The question is this. Which of 11 films that contain lead has an ionisation energy of 5.2 eV, within 0.1 eV? The ionisation energy is calculated for one candidate at a time, with PBE in GPAW.

Each candidate's band gap is available from earlier calculations. These values appear in the table that follows.

| candidate | crystal structure | film | band gap (eV) |
|---|---|---|---|
| CaPbB4C4(100) | I422 | 5.4 Å | 0.7 |
| Ge2SnPb(11-20) | P3m1 | 4.5 Å | 0.4 |
| TiSnPb2O6(100) | I4/m | 5.7 Å | 2.5 |
| Pb2TeS(110) | P4/mmm | 9.5 Å | 0.3 |
| WPbO4(001) | I4_1/a | 12.3 Å | 3.3 |
| K2Pb2SbP(11-20) | P3m1 | 6.7 Å | 0.5 |
| PbSnS2(11-20) | R-3m | 8.4 Å | 1.1 |
| SnPb2S3(010) | P2_1/m | 8.4 Å | 1.4 |
| GePb(110) | zinc blende | 4.5 Å | 0.3 |
| CdPbTeSe(11-20) | R3m | 4.4 Å | 2.0 |
| CsPbBr3(010) | Pnma | 9.3 Å | 3.3 |

Among films that contain lead, a larger band gap mostly goes with a higher ionisation energy. We use this to guide the search.

The starting candidate is Pb2TeS(110). The value obtained is 4.4 eV. The result lies below the target. We therefore turn to a crystal with a larger band gap: PbSnS2(11-20), at 1.1 eV. Its value is 4.5 eV. The value is too low. A larger band gap is called for, so CdPbTeSe(11-20) comes next (2.0 eV). The result is 5.2 eV. The result matches the target of 5.2 eV. This crystal is the one sought.